The biaxial strain in the (001) plane at which the strain normal to the plane of PtRhW6 (P4/mmm) reaches 1.50 %, within 0.30 %, was determined from MACE-MPA-0 calculations performed with MACE. Runs can be performed only at the settings -2, -1, +1 and +2 %, and no intermediate values are accessible.

The first calculation, performed at +2 %, yielded -2.96 %.

The value obtained so far was too low. Since a crystal that is stretched in a plane usually gets thinner across it, the search moved to +1 %, which gave -1.43 %.

A linear estimate based on the last two results places the target near -0.9 %. The closest available setting is -1 %, at which 1.43 % was obtained.

This result agrees with the target within the tolerance, so that no further runs were required.